The density of TiTaW6 (Pmmm) as a function of biaxial strain in the (001) plane

The aim is to find the biaxial strain in the (001) plane that brings the density of TiTaW6 (Pmmm) to 16.813 g/cm³ within 0.020 g/cm³, using r2SCAN calculations performed in VASP. The available runs are restricted to the settings -0.8, 0, +0.8 and +1.6 %.

Starting at −0.8 %, the calculation returns 17.270 g/cm³.

As the current value is too high and stretching a crystal usually lowers its density, the search moves to +0.8 %. The result there is 16.971 g/cm³.

Drawing a straight line through the two most recent results gives about +1.65 % for the target. The run at +1.6 %, the nearest available setting, gives 16.811 g/cm³.

This lies within the tolerance, and the search is complete after three runs.